Target minimum direct gap: candidates among crystals of space group C2/m

Using VASP with PBEsol, we calculate the minimum direct gap of 8 crystals of space group C2/m one by one until one comes to 1.3 eV, within 0.1 eV.

The following table gives the known mean atomic mass for all candidates.

| candidate | mean atomic mass (u) |
|---|---|
| Li4BrCl3 | 27 |
| La4Y2O9 | 58 |
| Sc3AlIn2N6 | 40 |
| KCu3S2 | 49 |
| In2CoAg3O6 | 59 |
| SrW2O6 | 61 |
| Na2CaSnO4 | 34 |
| KHgTe | 122 |

Earlier results for crystals of space group C2/m show that those with a higher mean atomic mass mostly have a smaller minimum direct gap. This guides the choice of candidates.

We begin with Na2CaSnO4, which gives 2.1 eV.

The result exceeds the target. We move to a higher mean atomic mass and take KCu3S2 (49 u), which yields 0.5 eV.

From the last two results, a linear estimate points to a mean atomic mass of roughly 42 u. Among those left, Sc3AlIn2N6 is closest with 40 u. It returns 1.3 eV.

That meets the target of 1.3 eV within the tolerance. The search ends here, after three runs.